## A crystal of required lattice parameter a, sought among crystals with the zinc-blende structure

Which of 14 crystals with the zinc-blende structure has a lattice parameter a of 4.3931 Å, within 0.1000 Å? The lattice parameter a is calculated for one candidate at a time with PBE in VASP 6.6.1.

The mean atomic mass of each candidate is already known and is listed below.

```
candidate  mean atomic mass (u)
WPb                       195.5
LiBe                        8.0
BaTe                      132.5
AgI                       117.4
VGe                        61.8
MgI                        75.6
SnTe                      123.2
FePb                      131.5
CoC                        35.5
SiC                        20.0
PbS                       119.6
ScS                        38.5
HfB                        94.7
TiB                        29.3
```

For crystals with the zinc-blende structure, earlier calculations indicate that the lattice parameter a is mostly larger where the mean atomic mass is higher. The selection of candidates follows this trend.

The first calculation, for WPb, yields 6.3182 Å.

With the result above the target, HfB follows, having a mean atomic mass of 94.7 u, which is lower. Its result is 5.2434 Å.

From the last two results, a linear estimate suggests a mean atomic mass of about 15.0 u. The remaining candidate nearest to this is SiC (20.0 u), giving 4.3796 Å.

SiC meets the target with 4.3796 Å, after three runs.